The search covers 12 crystals that contain tungsten. Sought: a Fermi velocity of 4.23 ×10⁵ m/s within 0.05 ×10⁵ m/s, calculated with WC in FLEUR MaX-R8.1, one candidate per run. The structures used here were first relaxed with r2SCAN. Listed below, the mean atomic mass of every candidate, known beforehand.

```
candidate          mean atomic mass (u)
TaWC2 (Pmm2)                       97.2
Ag3W (Cu3Au type)                 126.9
VWC2 (Pmm2)                        64.7
Ti2InW (P4/mmm)                    98.6
WMoSiC (Pmm2)                      80.0
TiCuRuW (P4mm)                     99.1
AgPtW2 (Pmm2)                     167.7
TaWSiC (Pmm2)                     101.2
CuW (P4/nmm)                      123.7
TiAlWMo (P4mm)                     88.7
AgW (Pmma)                        145.9
NbWC2 (Pmm2)                       75.2
```

The choice of candidate relies on earlier results for crystals that contain tungsten, in which a higher mean atomic mass mostly came with a higher Fermi velocity.

The first candidate, TiAlWMo, gives 2.85 ×10⁵ m/s. Being below the target, this result points to a crystal with a higher mean atomic mass. Ag3W, whose mean atomic mass is 126.9 u, gives 1.77 ×10⁵ m/s. The result for Ag3W moved away from the target, against the rule of thumb. The mean atomic mass is not all that counts. Since the value is below the target, AgPtW2 follows, with its higher mean atomic mass of 167.7 u. It gives 4.21 ×10⁵ m/s. That matches the target within tolerance. The search ends with this crystal.